Search among films that contain hydrogen for a target electron affinity

Here, 10 films that contain hydrogen are candidates, and the task is to find one whose electron affinity is 0.80 eV, within 0.10 eV. Electron affinity is calculated for each in turn with PBE in CP2K 2026.2. Relaxation of the structures had been done with PBEsol in advance.

For the candidates, earlier calculations provide the band gap listed here.

| candidate | crystal structure | film | band gap (eV) |
|---|---|---|---|
| Na4H3F(110) | P4/mmm | 4.7 Å | 3.515 |
| Si3GeH(010) | – | 13 Å, H-capped, H at the surface | 0.766 |
| NaLiH4N2(010) | Fdd2 | 10.5 Å | 2.352 |
| PbHCl(11-20) | P6_3/mmc | 5.9 Å | 0.629 |
| BaAlSiH(11-20) | P3m1 | 8.6 Å | 0.483 |
| CaH2(010) | Pnma | 7.1 Å | 3.118 |
| Rb4HCl3(110) | P4/mmm | 12.9 Å | 3.108 |
| GaHO2(010) | Pnma | 7.4 Å | 2.576 |
| Mg2OsH6(111) | Fm-3m | 15.3 Å | 3.314 |
| KHS(010) | P2_1/m | 9.7 Å | 3.128 |

The choice is guided by earlier results for films that contain hydrogen: those with a larger band gap mostly have a smaller electron affinity.

The search begins with BaAlSiH(11-20), which gives 3.31 eV. Since the result is too high, Rb4HCl3(110) is chosen for its larger band gap (3.108 eV). It gives 0.84 eV. With the target of 0.80 eV met within the tolerance, this crystal is the one that was looked for.